A target maximum zone-centre phonon frequency without LO shift among crystals of space group P-6m2

Which of 9 crystals of space group P-6m2 has a maximum zone-centre phonon frequency without LO shift of 451.24 cm⁻¹, within 10.00 cm⁻¹? The maximum zone-centre phonon frequency without LO shift is calculated for one candidate at a time, with LDA in VASP 6.6.1. For each candidate, the bulk modulus was calculated earlier. These values appear below.

| candidate | bulk modulus (GPa) |
|---|---|
| CsBa2PBr2 | 28.04 |
| Ba2AgAuBi2 | 47.37 |
| CsBa2PCl2 | 29.73 |
| TiNbC2 | 241.77 |
| CsBa2PI2 | 25.69 |
| Na3ICl2 | 26.79 |
| NaVSeS | 79.85 |
| MoTeSe | 50.72 |
| Rb3ICl2 | 18.53 |

Earlier results for crystals of space group P-6m2 show that those with a higher bulk modulus mostly have a higher maximum zone-centre phonon frequency without LO shift. This trend guided the choice of candidates.

The search begins with CsBa2PI2, which gives 228.15 cm⁻¹. The result is below the target. So the next candidate has a higher bulk modulus: NaVSeS, at 79.85 GPa. It gives 451.11 cm⁻¹. The crystal meets the condition. The search took two runs.